Target: a density of 5.78 g/cm³ for ZrCuSi2 (P4/nmm), within 0.01 g/cm³. Variable: biaxial strain in the (001) plane. Method: r2SCAN in VASP. Runs can be made only at -3, -2, -1 and 0 %. Settings in between cannot be run.

The search begins at 0 %, with a result of 5.66 g/cm³.

Because stretching a crystal usually lowers its density and the current value is too low, the next setting to try is −2 %. This yields 5.78 g/cm³.

The tolerance is met. The search stops here.